Search for a given formation energy among crystals of space group I-42m

Among 10 crystals of space group I-42m, the one sought has a formation energy of -2.83 eV/atom, allowing 0.10 eV/atom. Its formation energy is obtained candidate by candidate with PBE+U in VASP.

Below, the volume per atom of each candidate is given as found in earlier calculations.

```
candidate     volume per atom (Å³)
LaCo2F8                      13.19
GdIr4Sn6                     22.04
Gd2Mg17Tc4                   22.37
Gd2Mg9Zn8Os4                 20.06
Eu2Mg17Ir4                   22.11
YNi2F8                       12.08
SrCo2B2O6                    13.15
NaFe3F10                     10.68
BaMn2Al2O6                   17.23
YCo2F8                       12.21
```

In earlier results for crystals of space group I-42m, crystals whose volume per atom is larger mostly had a higher formation energy. The search follows this rule within the family.

Eu2Mg17Ir4 comes first. Its formation energy is -0.20 eV/atom. Since the result exceeds the target, SrCo2B2O6 follows, its volume per atom being smaller at 13.15 Å³. The result is -2.40 eV/atom. Joining the two latest results by a straight line points to a volume per atom of roughly 11.40 Å³. YNi2F8, with 12.08 Å³, is nearest among those left and yields -2.89 eV/atom. With this result, the crystal sought has been found, and the search stops after three runs.